# Selecting from crystals of two elements by density

This workflow searches 10 crystals of two elements for one whose density equals 6.19 g/cm³ to within 0.40 g/cm³, calculating candidates one after another with PBE+D3(BJ) in VASP 6.6.1. The table below gives the mean atomic mass of each candidate, which is available before the search begins.

```
candidate   structure  mean atomic mass (u)
BBi              Fmm2                 109.9
PtAs2            Pa-3                 115.0
Ta2H             C222                 121.0
LaMg        CsCl type                  81.6
InSb3      Cu3Au type                 120.0
InSb3           Fm-3m                 120.0
LiCl         wurtzite                  21.2
AlNi3           Fm-3m                  50.8
GdIn3      Cu3Au type                 125.4
MgH2           rutile                   8.8
```

Among crystals of two elements, earlier results show that those with a higher mean atomic mass mostly have a higher density. This guides the choice of the next candidate.

The first candidate is Ta2H, whose density comes out as 15.83 g/cm³. This is too high, so the next candidate should have a lower mean atomic mass. The choice is MgH2, whose mean atomic mass is 8.8 u, and it gives 1.49 g/cm³. Drawing a straight line through the two most recent results places the target near a mean atomic mass of 45.6 u. The nearest remaining crystal is AlNi3, at 50.8 u, which yields 7.66 g/cm³. Since the result lies above the target, a crystal with a lower mean atomic mass is taken next: LiCl, at 21.2 u, which gives 1.79 g/cm³. The search finishes without success after four runs. The computed values, read together with the selection rule, narrow the expected mean atomic mass to the range from 21.2 u to 50.8 u, and no candidate that has not yet been run lies within it. The closest of the completed calculations was for AlNi3, which gave 7.66 g/cm³.